**Finding the strain along [0001] under uniaxial stress that gives Ti4MoN5 (R-3m) a target volume per atom**

Which strain along [0001] under uniaxial stress gives Ti4MoN5 (R-3m) a volume per atom of 9.356 Å³, within 0.010 Å³? We address this with PBEsol calculations in VASP. Calculations are available only at -3, -1.5, 0, +1.5 and +3 %.

Our first run uses +1.5 % and returns 9.458 Å³.

The current result is too high. It is known that stretching a crystal usually gives it more volume. This points to 0 %, which yields 9.402 Å³.

We draw a straight line through the last two results. It reaches the target at about −1.2 %. At −1.5 %, the nearest option, we obtain 9.351 Å³.

This agrees with the target within the tolerance, and the search ends.